Here's a search through 12 crystals that contain sulfur for a minimum direct gap of 0.867 eV (tolerance 0.050 eV). Each minimum direct gap is an LDA calculation in FLEUR, done one candidate at a time. The crystal structures were relaxed beforehand with a different method, r2SCAN+rVV10.

The table lists the mean atomic mass of each candidate, which was known beforehand:

| candidate | mean atomic mass (u) |
|---|---|
| HgPbS2 (P3m1) | 118 |
| Mo2TeS3 (P3m1) | 69 |
| MgPbS2 (P3m1) | 74 |
| Pb4Se3S (P4/mmm) | 137 |
| InS (R-3m) | 73 |
| Pb4As2Te2S5 (R-3m) | 107 |
| GeS (Pnma) | 52 |
| Sn4Se3S (Pm) | 93 |
| Mo2TeSe2S (P3m1) | 85 |
| MoS2 (P6_3/mmc) | 53 |
| PtS2 (P6_3mc) | 86 |
| PtS2 (CdI2 type) | 86 |

What helps here is that, in earlier results for crystals that contain sulfur, a higher mean atomic mass has mostly come with a smaller minimum direct gap. So the mean atomic mass can guide which one to check.

1. I started with InS, which gives 0.537 eV.
2. That's below the target. Next is MoS2, whose mean atomic mass is lower at 53 u, and it gives 1.627 eV.
3. Drawing a straight line through the previous two points, the target should be near a mean atomic mass of 67 u. The nearest remaining candidate is Mo2TeS3, at 69 u, which gives 0.896 eV.

This one meets the target of 0.867 eV, so the search ends here after three runs.